# Cd6TeSe2S3 (Cm): finding the biaxial strain in the (001) plane that gives the wanted strain normal to the plane

At what biaxial strain in the (001) plane does the strain normal to the plane of Cd6TeSe2S3 (Cm) come to 0.80 % within 0.10 %? I determined this with PBE calculations in the unnamed plane-wave code. The available runs cover -1, -0.5, +0.5 and +1 % and nothing in between.

The run at +1 % comes out at -1.14 %. With the value too low, I used what is known from physics: a crystal that is stretched in a plane usually gets thinner across it. That pointed me to -0.5 %, and the run gave 0.57 %.

That moved toward the target without reaching it. Next is -1 %, further on, which gives 1.13 %. The search ends without a match. The target, 0.80 %, falls between the results for the neighbouring settings -1 % and -0.5 %, and neither of them is close enough. I list -0.5 % as the nearest, with 0.57 %. Interpolating linearly between the two, I would expect the target at about -0.71 %.

The table below gives every run, in the order in which I ran them.

\begin{tabular}{lr}
\hline
strain (\%) & normal strain (\%) \\
\hline
1 & -1.14 \\
-0.5 & 0.57 \\
-1 & 1.13 \\
\hline
\end{tabular}